## The density of ZrCoBi (half-Heusler) as a function of biaxial strain in the (110) plane

For ZrCoBi (half-Heusler), which biaxial strain in the (110) plane brings the density to 9.67 g/cm³, give or take 0.01 g/cm³? We find out by running CHGNet 0.3.0 in the chgnet package. Calculations can be done at 0, +1.5, +3 and +4.5 % and at no other settings.

A first run at 0 % comes out at 9.75 g/cm³. So far the result is too high. We know that stretching a crystal usually lowers its density. That points us to +1.5 %, and this run gives 9.71 g/cm³. A linear estimate from the last two points puts the target near +3.0 %, so we run at +3 %, the closest setting, and get 9.67 g/cm³. This is within the tolerance, and no further runs are needed.